**Screening crystals that contain mercury for a target value of volume per atom**

The task is to find one of 9 crystals that contain mercury whose volume per atom is 36.585 Å³, within 0.500 Å³. The volume per atom is obtained from calculations with PET-OMat-S in UPET 0.3.1, made for a single candidate at a time.

The candidates are listed below together with their mean atomic mass, which is known already.

```
candidate    structure  mean atomic mass (u)
Ga2HgTe4           I-4                 121.5
ZnHgPbTe3         Imm2                 142.7
Zn4Hg4SeS7        P3m1                  85.5
Hg2PCl            P3m1                 116.9
Cd3HgTe4            Cm                 131.0
Zn3Cd2HgS6          P1                  67.8
CaHg         CsCl type                 120.3
Zn2Cd9HgS12         Cm                  72.0
Cd5HgS6             Cm                  79.6
```

Previous calculations on crystals that contain mercury indicate that the volume per atom is mostly larger where the mean atomic mass is higher. This relation, limited to crystals that contain mercury, is used to choose the next candidate.

For the first candidate, Ga2HgTe4, the volume per atom is found to be 33.846 Å³. As the last result is too low, we move to Cd3HgTe4, whose mean atomic mass is higher at 131.0 u, and obtain 36.520 Å³. This meets the target 36.585 Å³ within the tolerance, and the search among the crystals concludes after two runs.